Finding the strain along [1-100] under uniaxial stress that gives CrN (P6_3/mmc) a chosen volume per atom

Calculations with PBEsol in Quantum ESPRESSO are used to answer one question: at which strain along [1-100] under uniaxial stress does CrN (P6_3/mmc) reach a volume per atom of 7.68 Å³, within 0.01 Å³? Only a fixed set of settings can be run: -3, -2, -1 and 0 %.

The first run, at 0 %, gives 7.81 Å³.

Here the result is too high. Since stretching a crystal usually gives it more volume, we can tell where to look rather than guess. The next run uses -1 %, and it yields 7.77 Å³.

The last two runs define a straight line. It meets the target at about -3.2 %, so we take the nearest setting, -3 %. The result is 7.68 Å³.

That is close enough to 7.68 Å³, and we can stop here.